Which of 11 crystals that contain aluminium has a minimum direct gap of 3.9 eV, within 0.1 eV? I calculated the minimum direct gap for one candidate at a time, using PBE+rVV10L in VASP. The geometries come from a prior relaxation with PBE.

Below is the mean atomic mass of each candidate, which is already known.

```
candidate,mean atomic mass (u)
AlBiO3 (R32),56.8
ScAlO3 (R32),24.0
CaLaAlO4 (I4mm),38.6
LaAlO3 (cubic perovskite),42.8
AlN (wurtzite),20.5
AlInAsP (P3m1),61.9
AlGaO3 (R32),28.9
Sr2NbAlO6 (P4/mmm),39.1
Ti2AlCuO6 (R3),28.2
AlInO3 (R32),38.0
Al2AsP (C2),40.0
```

In earlier results for crystals that contain aluminium, the minimum direct gap was mostly smaller where the mean atomic mass was higher. I took this as the guide for the search.

The first candidate is Sr2NbAlO6, with a minimum direct gap of 1.1 eV.

Since the value is too low, the next choice is AlN, whose mean atomic mass is lower at 20.5 u. The result is 3.9 eV.

This crystal is the one being sought, so the search ends after two runs.